At what strain along [1-100] under uniaxial stress does the band gap of W2TeS3 (P3m1) reach 0.596 eV, within 0.005 eV? Calculations with PBE+D3(BJ) in GPAW 26.7.0 answer this. The settings that can be computed are -3.6, -2.4, -1.2 and 0 %.

Starting at −2.4 % gives a value of 0.606 eV. Too high. A single run cannot show the direction, so −3.6 % is tried next. It gives 0.613 eV. The next setting comes from a straight line through the last two runs, which gives about −0.7 %. The nearest available choice is −1.2 %. The run there gives 0.594 eV. The target is met at −1.2 %, where the value is 0.594 eV.